**A crystal with the wanted electronic permittivity among crystals of two elements**

Question: which of 11 crystals of two elements reaches an electronic permittivity of 12.8, to within 0.4? Candidates are run one after another with LDA in Quantum ESPRESSO. Before these calculations, all structures had been relaxed with PBE+D3(BJ).

Earlier calculations have already provided the band gap for all candidates. They are:

```
candidate,band gap (eV)
AuBr (P4_2/ncm),1.35
AuI (P4_2/ncm),1.20
MoS2 (P6_3/mmc),0.69
CdCl2 (R-3m),3.10
MoSe2 (P6_3/mmc),0.68
CdBr2 (R-3m),2.40
WS2 (P6_3/mmc),0.81
AlCl3 (C2/m),4.85
WSe2 (P6_3/mmc),0.81
SnS2 (CdI2 type),1.03
ZnCl2 (R-3m),3.89
```

Among crystals of two elements, a larger band gap has mostly gone with a lower electronic permittivity in earlier results, and the search uses that as a guide.

A first calculation for CdBr2 gives an electronic permittivity of 4.4.

Too low. We move to a smaller band gap and try MoSe2 (0.68 eV), which gives 14.5.

Going by a linear estimate through the last two results, the target needs a band gap of about 0.97 eV. Next is SnS2, closest at 1.03 eV, which gives 8.8.

Since that is too low, we pick MoS2, whose band gap is smaller at 0.69 eV. Its result is 13.0.

This is the crystal the search was after, found after four runs.